Selecting from crystals of space group P-31m by minimum direct gap

Among 9 crystals of space group P-31m, the search looks for a minimum direct gap of 1.57 eV, within 0.02 eV. Each candidate is calculated in turn with r2SCAN+D3(BJ) in VASP. The table lists the mean nearest-neighbour distance of every candidate, taken from earlier calculations.

```
candidate,mean nearest-neighbour distance (Å)
AlGeTe3,2.59
AlSnTe3,2.77
ScSiTe3,2.56
MgCd2Cl6,2.54
Pt2SnS6,2.41
InSiTe3,2.57
Zr2PtS6,2.46
GeSn2Se6,2.61
HfPt2S6,2.42
```

Among crystals of space group P-31m, a larger mean nearest-neighbour distance has mostly gone with a smaller minimum direct gap in earlier results, and the choice follows this.

1. The search starts with AlSnTe3, which gives 1.07 eV.
2. The result falls short, so the search moves to a smaller mean nearest-neighbour distance: GeSn2Se6 (2.61 Å) yields 1.03 eV.
3. For GeSn2Se6, the result moved away from the target. Mean nearest-neighbour distance does not tell the whole story, so the search continues. To bring the value up, ScSiTe3 follows, whose mean nearest-neighbour distance of 2.56 Å is smaller. Result: 1.20 eV.
4. Joining the last two results by a straight line points to a mean nearest-neighbour distance of about 2.45 Å. Among the rest, Zr2PtS6, at 2.46 Å, is closest. Its result is 1.56 eV.

This is the crystal the search was for, and no further candidate is checked.